This study identifies, by calculation, the biaxial strain in the (001) plane required for the maximum zone-centre phonon frequency without LO shift of InSb (zinc blende) to equal 170.86 cm⁻¹ within 0.50 cm⁻¹. All runs use r2SCAN as implemented in VASP. Runs are available exclusively at -1.5, 0, +1.5 and +3 %, and no intermediate settings were examined.

The search begins at 0 %, where the value is 174.28 cm⁻¹.

The value is too high. Since one run alone does not show which way to proceed, a further run is made at +3 %, which yields 168.38 cm⁻¹.

A linear estimate based on the last two runs places the target near +1.7 %. The closest setting available is +1.5 %, which yields 171.15 cm⁻¹.

With 171.15 cm⁻¹ at +1.5 %, the target is met after three runs.

For reference, the complete set of runs is given below in order of execution.

```
strain (%)  max. phonon at Γ, no LO shift (cm⁻¹)
0                                         174.28
3                                         168.38
1.5                                       171.15
```